There are 10 candidates, all crystals of space group P4/mmm that contain iridium. The goal is an electron–phonon coupling constant of 0.444, with a tolerance of 0.020. Calculations use r2SCAN in the unnamed plane-wave code, one crystal at a time.

Earlier calculations supply the Drude plasma energy for each candidate. The table below gives them.

```
candidate  Drude plasma energy (eV)
In2Ir                           5.2
IrRu                           10.1
AlGaIr2                         4.6
Pt3Ir                           7.2
Al2CuIr                         5.7
Al2Ir                           6.9
IrW                             7.4
NbRhIr2                         5.6
TaCuIr2                         3.6
CuIr                            7.6
```

Among crystals of space group P4/mmm that contain iridium, a higher Drude plasma energy mostly goes with a larger electron–phonon coupling constant. Earlier results show this. The choice of candidate follows it. Candidate one is IrRu. Result: 0.540. The result is too high. Next is CuIr, with a lower Drude plasma energy (7.6 eV). It gives 0.684. CuIr breaks the rule of thumb. Its result lies further from the target. So the Drude plasma energy is not all that counts. Since the value is too high, we pick NbRhIr2, whose Drude plasma energy is lower at 5.6 eV. The calculation gives 0.236. The linear estimate calls for a Drude plasma energy near 6.5 eV. The closest remaining candidate is Al2Ir, with 6.9 eV. The result is 0.437. This is the crystal that was looked for. The search took four runs.